**Search over biaxial strain in the (001) plane for a chosen band gap of ZrHfSi2O8 (I-4m2)**

For ZrHfSi2O8 (I-4m2), the biaxial strain in the (001) plane is sought at which the band gap comes to 4.73 eV (within 0.02 eV). Calculations with LDA in GPAW with local orbitals were used for this. The crystal structures had been relaxed beforehand with PBEsol, a different method from the one used here. Apart from -4.5, -3, -1.5 and 0 %, no settings are accessible to the runs.

Starting at 0 %, the result is 4.52 eV. The first run was made at an extreme of the available settings, and its result was too low. Only settings on one side therefore remain, so -1.5 % was tried next. This gave 4.62 eV. From a straight line through the two most recent results, the target should be met near -3.1 %. The run was made at -3 %, the nearest possible setting, giving 4.72 eV. The target of 4.73 eV is thus met within tolerance, and the search stops here.